Target: a mean nearest-neighbour distance of 2.105 Å for VMoN2 (P6_3/mmc), give or take 0.002 Å. The setting to find is the biaxial strain in the (0001) plane. Calculations are done with PBE in VASP. The available settings are -1.6, -0.8, 0, +0.8 and +1.6 %. There are no runs at any other setting.

At 0 %, the result is 2.096 Å.

Current value: too low. The physics says that stretching a crystal usually moves its atoms apart, so the next setting is +0.8 %, and it yields 2.104 Å. Inside the tolerance. The search finishes after two runs.